The question is which pressure brings the density of NiCu4Ag2 (I4mm) to 10.377 g/cm³, within 0.040 g/cm³. Calculations with vdW-DF-cx in SIESTA answer it. The set of possible settings is limited to 0, 4, 8, 12 and 16 GPa.

At 8 GPa, the first result is 10.184 g/cm³. The value so far is too low. It is known that pressure raises the density. This points to 16 GPa. The run there gave 10.575 g/cm³. A straight line through the last two results points to roughly 11.9 GPa. The next run uses 12 GPa, the nearest setting. It yields 10.387 g/cm³. This is within the tolerance. The search ends.

The table lists every run described above, in the order made.

```
pressure (GPa),density (g/cm³)
8,10.184
16,10.575
12,10.387
```